**Searching crystals of three elements for a target longitudinal speed of sound**

Which of 9 crystals of three elements has a longitudinal speed of sound of 7.77 km/s, within 0.20 km/s? The longitudinal speed of sound is calculated with PBEsol in VASP 6.6.1, one candidate at a time.

Before the search begins, the mean atomic mass is already available for every candidate, as shown below.

```
candidate          mean atomic mass (u)
YAlAg2 (Heusler)                  82.91
Mg2ZnTe3 (I-4m2)                  82.80
Si5Sn2C (Cmm2)                    48.73
PdPtTe2 (P-3m1)                  139.18
CaCd3O4 (Pm-3m)                   55.16
MnAlFe2 (Heusler)                 48.40
CoNiSi4 (P4/mmm)                  38.33
Rb2SnBr6 (Fm-3m)                  85.45
SrCaS2 (P4/mmm)                   47.95
```

Within crystals of three elements, the longitudinal speed of sound has mostly been lower where the mean atomic mass is higher, according to earlier results. This rule, limited to crystals of three elements, steers the choice of candidates.

The first candidate is SrCaS2, with a longitudinal speed of sound of 5.75 km/s. Since the result lies below the target, we turn to a crystal with a lower mean atomic mass. This is CoNiSi4, at 38.33 u, and it gives 7.64 km/s. With this result the search is complete, and this is the crystal that was looked for.